### Search over strain along [110] under uniaxial stress for a specified volume per atom of SiO2 (rutile)

Using LDA in VASP, runs on SiO2 (rutile) are made at several values of strain along [110] under uniaxial stress until the volume per atom comes to 7.87 Å³, within 0.01 Å³. The accessible settings are limited to -1.2, 0, +1.2 and +2.4 %, and the answer is therefore confined to these values.

At 0 %, the result was 7.72 Å³. It is known that stretching a crystal usually gives it more volume. As the present value is too low, the search moved to +2.4 %, which gave 7.87 Å³. This result falls within the accepted tolerance around the target of 7.87 Å³. No further setting was tested.